This part of the data set looks for a crystal among 14 crystals that contain gallium whose density is 6.336 g/cm³, to within 0.100 g/cm³. Candidates are calculated one after the other with PBE in VASP.

The following table lists the candidates together with their mean atomic masses, which were available beforehand.

| candidate | structure | mean atomic mass (u) |
|---|---|---|
| Ga4SbP3 | P-4m2 | 62 |
| ScGa2As3 | Cmc2_1 | 68 |
| Ga3InSe2 | P4mm | 80 |
| BeGa3 | Cu3Au type | 55 |
| Ga4PN3 | Amm2 | 44 |
| GaN | WC type | 42 |
| GaSb4 | P4/mmm | 111 |
| GaBi2Sb3S | P3m1 | 126 |
| GaSi2S2 | P-6m2 | 38 |
| AlGa2Sb3 | P4/mmm | 89 |
| GaHgS | P4/mmm | 101 |
| PrGa2Sb3 | P-4m2 | 108 |
| Ga3BiO4 | P4/mmm | 60 |
| GaP | R-3m | 50 |

Earlier results for crystals that contain gallium show that those with a higher mean atomic mass mostly have a higher density, and this guided the choice of candidates.

A first calculation, for Ga4SbP3, returns 4.468 g/cm³. To bring the value up, the search turns to GaHgS, which has a higher mean atomic mass of 101 u. Its result is 6.919 g/cm³. A linear estimate from the last two results suggests a mean atomic mass of about 92 u. Among the crystals not yet calculated, AlGa2Sb3 is the closest, at 89 u, and its result is 6.278 g/cm³. With this the search ended, since this crystal meets the target of 6.336 g/cm³, after three runs in total.